The task is to find the biaxial strain in the (111) plane that brings the volume per atom of SrZrO3 (cubic perovskite) to 15.101 Å³, within 0.030 Å³. Each run is a calculation with PBE in VASP 6.6.1. Calculations are available only at the following settings: 0, +1, +2 and +3 %.

The search starts at 0 %, which gives 14.554 Å³. The current value is too low. We recall that stretching a crystal usually gives it more volume. This points to +1 % as the next setting, and the calculation gives 14.727 Å³. The last two runs define a straight line. It meets the target at roughly +3.2 %. The closest setting available is +3 %, with a result of 15.090 Å³. This is within the tolerance. No further run is needed.